The task is to find the biaxial strain in its plane at which W2Se3S (single layer) has a mean nearest-neighbour distance of 2.460 Å, give or take 0.001 Å. We use PBEsol in GPAW and try one setting after another. Only 0, +0.5, +1 and +2 % are available as settings for the runs, and any answer must be chosen from among them.

Our first calculation, at +1 %, yields 2.466 Å.

With a value that is too high, we can use what physics tells us to pick the next setting. In this case stretching a crystal usually moves its atoms apart, which points toward 0 %, and that setting gives 2.460 Å. With 2.460 Å at 0 %, we have reached the target of 2.460 Å. The search took two runs.